We look for a crystal among 12 crystals of space group I4/mmm whose c-axis phonon-limited resistivity at 300 K is 15.97 μΩ cm, to within 2.00 μΩ cm. Each candidate is calculated in turn, using PBEsol in the unnamed code.

The table below gives the Drude plasma energy of each candidate, taken from earlier calculations.

```
candidate  Drude plasma energy (eV)
TaW2                          6.916
Cu2Ag                         8.545
MgZr3                         2.500
Cu3Pd                         7.041
InAu3                         7.575
Ti2Pd                         4.524
CuPt2                         6.590
TaMo2                         7.180
Ag3Pt                         6.553
V2Ga                          3.902
CaPd2Si2                      5.276
Ti2Cd                         3.382
```

Within crystals of space group I4/mmm, the Drude plasma energies and c-axis phonon-limited resistivities at 300 K from earlier results mostly move in opposite directions. A higher Drude plasma energy thus points to a lower c-axis phonon-limited resistivity at 300 K. This guides which candidate is tried next.

Candidate one is InAu3. Its calculated c-axis phonon-limited resistivity at 300 K is 11.35 μΩ cm.

The result falls short of the target. So we choose TaMo2, whose Drude plasma energy is lower at 7.180 eV. Its result is 4.37 μΩ cm.

The result for TaMo2 moved away from the target, against the rule of thumb. So Drude plasma energy is not all that counts. We are below the target, so we go to Ag3Pt, whose Drude plasma energy is lower at 6.553 eV. This gives 2.38 μΩ cm.

Contrary to expectation, Ag3Pt moved the result away from the target. The Drude plasma energy is only a rough guide. Since the value fell short of the target, CaPd2Si2 was chosen for its lower Drude plasma energy of 5.276 eV. Its result was 15.53 μΩ cm.

The tolerance is met by this crystal. The search took four runs in total.